Matching a required bulk modulus among crystals that contain silicon

Calculations with PBEsol in VASP, made for one candidate at a time, are to find which of 11 crystals that contain silicon has a bulk modulus of 210.40 GPa, within 6.00 GPa. Earlier calculations give the volume per atom of each candidate, as listed below.

| candidate | structure | volume per atom (Å³) |
|---|---|---|
| HfSiC2 | P-4m2 | 12.9 |
| Si5SnN8 | I-4 | 10.4 |
| Mn2ReSi | Heusler | 11.6 |
| TiSiO4 | Pmc2_1 | 18.7 |
| Cr6InSi | Pm-3 | 12.3 |
| TiPdSi | Pnma | 14.5 |
| TiTaSi2 | P-6m2 | 15.1 |
| LuRu2Si2 | I4/mmm | 15.9 |
| CoNiSi2 | P4/mmm | 10.7 |
| SrCu2Si2 | I4/mmm | 16.9 |
| Si2Ge | P-3m1 | 20.9 |

Previous results for crystals that contain silicon show volume per atom and bulk modulus mostly moving in opposite directions, those with a larger volume per atom having a lower bulk modulus. This guides the selection.

For TiTaSi2, the first candidate, the calculated bulk modulus is 169.92 GPa.

The value falls short of the target, so the search moves to a smaller volume per atom, taking TiPdSi (14.5 Å³). Its result is 182.35 GPa.

The result is too low. The next candidate therefore has a smaller volume per atom: HfSiC2, at 12.9 Å³, which gives 176.27 GPa.

The value for HfSiC2 departs from the target, which the rule of thumb did not predict. The volume per atom is thus not all that counts, and the search proceeds. Since the value is too low, Mn2ReSi is chosen next for its smaller volume per atom of 11.6 Å³. It yields 309.53 GPa.

By a linear estimate, a volume per atom of about 12.6 Å³ should meet the target. Among the remaining crystals, Cr6InSi lies nearest with 12.3 Å³. Its result is 214.50 GPa.

This crystal meets the target, and the search ends after five runs.